The aim here is to find the biaxial strain in the (0001) plane for which Hf5SnN8 (R-3m) has a mean nearest-neighbour distance of 2.109 Å, within 0.001 Å, using PBE calculations in VASP. Runs are limited to -3, -2, -1 and 0 %, and no intermediate settings are available.

The first run, at -2 %, gives 2.100 Å. So far the value is too low. It is known that stretching a crystal usually moves its atoms apart. The search therefore moves to -1 %, which gives 2.109 Å. The target value is thus reached within the tolerance, and the search ends at this point.